The question here is which of 10 films with (010) faces that contain tin has a surface energy of 0.6 J/m², within 0.1 J/m². I calculated the surface energy for one candidate at a time with PBEsol in VASP. For each candidate, the mean nearest-neighbour distance was already available from earlier calculations. These values are as follows.

```
candidate	crystal structure	film	mean nearest-neighbour distance (Å)
NiCu2Sn(010)	P2_1/m	6.4 Å	2.5506
GeSn2N4(010)	P2_1/m	5.0 Å	1.9005
Si2SnN4(010)	P2_1/m	4.6 Å	1.7348
InAg2Sn(010)	P2_1/m	7.4 Å	2.8466
GeSnSb2Te3Se2(010)	Cm	5.9 Å	2.6858
SnSiO4(010)	Cmmm	6.4 Å	1.8501
In3AuSn(010)	Cm	5.2 Å	2.9480
Na6ZnSn2(010)	C2/m	10.9 Å	2.9160
In2SiSnO7(010)	Cm	8.9 Å	1.8397
BaSnO2(010)	P2_1/c	16.4 Å	2.2153
```

For films with (010) faces that contain tin, earlier results indicate that the surface energy is mostly lower where the mean nearest-neighbour distance is larger. I chose the candidates accordingly.

I began with Si2SnN4(010), which gave 2.3 J/m². With the result too high, a larger mean nearest-neighbour distance was called for, and Na6ZnSn2(010) (2.9160 Å) came next, giving 0.4 J/m². A straight line through the last two results put the target at a mean nearest-neighbour distance of about 2.7917 Å. Of the remaining candidates, InAg2Sn(010) came nearest (2.8466 Å) and gave 0.6 J/m². Its value matches the target of 0.6 J/m² within the tolerance, so this is the crystal I was looking for.